We want the biaxial strain in the (001) plane at which NaSbS2 (C2/m) has a density of 3.912 g/cm³, give or take 0.010 g/cm³. To find it we run PET-OMAD-S calculations with UPET. Now, runs can be done at -1.5, 0, +1.5 and +3 %, but not at any other setting.

We start at 0 %, which gives 3.843 g/cm³. What we have so far is too low. Physics helps here: stretching a crystal usually lowers its density. Following that, the next setting is -1.5 %, and it gives 3.918 g/cm³. That result is within the tolerance, and the search ends. For exactly 3.912 g/cm³, interpolation between the runs gives about -1.38 %.